Here is the search for a phonon-limited resistivity at 300 K of 73 μΩ cm, within 1 μΩ cm, among 11 crystals of three elements. The phonon-limited resistivity at 300 K was calculated for one candidate at a time, with PBEsol in the unnamed plane-wave code. From earlier calculations, the Drude plasma energy of each candidate is as follows:

| candidate | structure | Drude plasma energy (eV) |
|---|---|---|
| NbWC2 | Imm2 | 4.579 |
| VMoC | I-4m2 | 3.716 |
| HfNbC2 | R-3m | 5.721 |
| Ba3MgO | Pm-3m | 3.365 |
| TiTaMo2 | P2/m | 6.867 |
| Al3NiRu2 | P4/mmm | 5.392 |
| ZrVC | R3m | 4.391 |
| MgAuSn | P6_3mc | 6.015 |
| Sc2AsS | R-3m | 4.956 |
| HfCu2Si2 | I4/mmm | 3.448 |
| TiCuMo | P4/nmm | 4.636 |

Earlier results for crystals of three elements show that those with a higher Drude plasma energy mostly have a lower phonon-limited resistivity at 300 K, and I used that to guide the choice. The search began with TiCuMo, giving 13 μΩ cm. With the result too low, I turned to Ba3MgO, which has a lower Drude plasma energy (3.365 eV), and obtained 73 μΩ cm. This crystal fits the target, so no further candidates needed checking.